**Finding the share of Si replaced by Ge that gives Si (diamond) the wanted volume per atom**

The task here is to find the share of Si replaced by Ge at which Si (diamond) has a volume per atom of 22.3 Å³, allowing 0.1 Å³ either way. The calculations use Tersoff in LAMMPS 22 Jul 2025. The settings at which I am able to carry out runs are 0, 12.5, 50, 87.5 and 100 %.

A run at 0 % comes first, and it yields 20.0 Å³. Since I began at an extreme setting and the value was too low, every remaining candidate lies on one side of it. I therefore move to 12.5 % and obtain 20.3 Å³.

A straight line through the last two runs reaches the target at about 96 %. The nearest setting available is 100 %, which gives 22.6 Å³. From the last two runs, a straight line suggests about 89 %. I take 87.5 %, the nearest available setting, which gives 22.3 Å³. That is close enough to the target of 22.3 Å³, and I stop after four runs.

The table below lists all the runs I have just described, in the order in which I made them.

| share replaced (%) | volume per atom (Å³) |
|---|---|
| 0 | 20.0 |
| 12.5 | 20.3 |
| 100 | 22.6 |
| 87.5 | 22.3 |